The aim of this part of the work was to locate the biaxial strain in the (001) plane for which the band gap of CdCu2GeTe4 (I-4) equals 0.34 eV within a tolerance of 0.01 eV. The calculations were carried out with HSEsol in VASP. The crystal structures used in these calculations had been relaxed beforehand with r2SCAN. Since runs are possible only at -4.5, -3, -1.5 and 0 %, the answer is restricted to these values.

Starting at 0 %, we obtain 0.41 eV. With the first run at the edge of the range giving too high a value, the search could continue in one direction only, and the run at -1.5 % then gave 0.38 eV. The straight line defined by the last two results crosses the target at approximately -3.5 %, so the next run was made at -3 %, the nearest available setting. It yields 0.34 eV. This value lies within the tolerance, so the search was complete after three runs.

The runs described above are summarized in the following table in the sequence in which they were made.

```
strain (%)  band gap (eV)
0                    0.41
-1.5                 0.38
-3                   0.34
```